**Tuning the in-plane stress of Gd2TiN3 (Immm) by biaxial strain in the (100) plane**

The target is an in-plane stress of -4.420 GPa for Gd2TiN3 (Immm), with a tolerance of 0.800 GPa. The setting varied is biaxial strain in the (100) plane, and each point is calculated with PBEsol in VASP 6.6.1. Runs are restricted to -2, -1, +1 and +2 %, with no intermediate settings possible.

Starting from -2 % gives -8.409 GPa. The search moves to +1 %, because the value is too low and more stretching needs more tensile stress. The result there is 3.834 GPa. By a linear estimate, the target lies at about -1.0 %. The next run uses -1 %, the nearest available, and gives -4.075 GPa. The tolerance is met, and the search concludes.

The table gives every run in the order of execution.

```
strain (%)  in-plane stress (GPa)
-2                         -8.409
1                           3.834
-1                         -4.075
```